## Determination of the biaxial strain in the (001) plane that yields a prescribed density in Sb2S3 (Pnma)

At which biaxial strain in the (001) plane does the density of Sb2S3 (Pnma) come to 4.56 g/cm³, within 0.01 g/cm³? This is determined below with PET-OMat-S+D3(BJ) in UPET. The settings considered here are restricted to 0, +1.5, +3 and +4.5 %.

The search is begun at 0 %, where 4.82 g/cm³ is found. It is known that stretching a crystal usually lowers its density. With the current value too high, the calculation was therefore repeated at +1.5 %, which yielded 4.74 g/cm³.

A straight line through the last two runs reaches the target at about +4.9 %. The nearest available setting, +4.5 %, gives 4.56 g/cm³. The target is thus reached within the tolerance, and the search was completed after three runs.